Goal: find the biaxial strain in the (0001) plane at which Ti8Al4CN3 (P-3m1) has a mean nearest-neighbour distance of 2.251 Å within 0.001 Å, using PBEsol calculations in VASP. At settings other than -2, -1, 0, +1 and +2 %, no runs can be done.

The search begins at 0 %, with a result of 2.257 Å. Next is -2 %, chosen because stretching a crystal usually moves its atoms apart and the value so far is too high. It gives 2.243 Å. From the last two results, a straight line suggests roughly -0.9 %. The nearest choice is -1 %, which gives 2.250 Å. The target of 2.251 Å is met within the tolerance, and the search is complete after three runs.

For reference, every run from the steps above is collected here, in order.

```
strain (%)	mean nearest-neighbour distance (Å)
0	2.257
-2	2.243
-1	2.250
```